Tuning the density of BaAlSiH (P3m1) by biaxial strain in the (0001) plane

Question: at which biaxial strain in the (0001) plane does the density of BaAlSiH (P3m1) reach 3.749 g/cm³, within 0.005 g/cm³? Calculations with PBE in VASP 6.6.1 are used to answer it. Only the following settings can be checked: -1, -0.5, 0, +0.5 and +1 %.

A first calculation at 0 % returns 3.797 g/cm³. So far the value is too high, and stretching a crystal usually lowers its density. On that basis +0.5 % is next. Outcome: 3.773 g/cm³. From the last two points, a linear estimate places the target at about +1.00 %. The run at +1 %, the closest setting, returns 3.749 g/cm³. This lies within tolerance of the target of 3.749 g/cm³, and the search ends after three runs.